We looked for the biaxial strain in the (001) plane that brings the volume per atom of AlFe2Mo (I4/mmm) to 12.536 Å³, with a tolerance of 0.020 Å³, using PBEsol in VASP 6.6.1. The calculations could be done at 0, +0.75, +1.5 and +2.25 % only.

We started at 0 % and got 12.181 Å³.
Our current value is too low. From physics we expect that stretching a crystal usually gives it more volume. Following that, we chose +1.5 %, and it gave 12.413 Å³.
Drawing a straight line through the last two results puts the target near +2.30 %, so we ran the closest available setting, +2.25 %, and got 12.535 Å³.
That lies within the tolerance of the target, so no more runs are needed.